A crystal with a chosen net spin moment per atom among crystals that contain boron

The question was which of 14 crystals that contain boron comes to a net spin moment per atom of 0.52 μB, within 0.03 μB. I calculated the net spin moment per atom one candidate at a time with LDA in FLEUR. For the structures, I took the ones previously relaxed with PBEsol.

Each candidate's density of states near the Fermi level was already available from earlier calculations, and the table below lists them.

| candidate | DOS within 0.2 eV of the Fermi level (states/eV per atom) |
|---|---|
| FeCoB2 (Pmn2_1) | 0.701 |
| MnFeW4B4 (P4/m) | 0.556 |
| Fe3NiB2 (Fmm2) | 0.997 |
| FeCoB2 (Amm2) | 0.730 |
| MnMoB2 (I-4m2) | 0.423 |
| FeB2 (P6/mmm) | 0.710 |
| FeNi3B2 (Fmm2) | 0.798 |
| MnFeMo4B4 (P4/m) | 0.594 |
| MnCoB2 (Pmn2_1) | 0.617 |
| FeNiB (Ima2) | 0.839 |
| MnCoNi2B4 (Pm) | 0.456 |
| FePtB2 (Amm2) | 0.600 |
| TbNi2B2C (I4/mmm) | 1.845 |
| FeB (Cmcm) | 0.847 |

Since earlier results for crystals that contain boron show that a higher density of states near the Fermi level mostly comes with a larger net spin moment per atom, I let this guide the choice.

The first candidate was MnCoB2, with a net spin moment per atom of 0.44 μB. To bring the value up, the next candidate needed a higher density of states near the Fermi level, so I took FeCoB2 (Amm2) (0.730 states/eV per atom), which gave 0.15 μB. The rule of thumb failed for FeCoB2 (Amm2), whose result lay further from the target, so the density of states near the Fermi level alone does not settle it. The search continued from that point. Since the result was below the target, I moved to Fe3NiB2, with a higher density of states near the Fermi level of 0.997 states/eV per atom, and got 0.84 μB. The last two results, joined by a straight line, point to a density of states near the Fermi level of about 0.873 states/eV per atom. Among the remaining crystals FeB is closest, with 0.847 states/eV per atom, and it gave 0.51 μB. That makes this crystal the one being looked for, and the search stops here.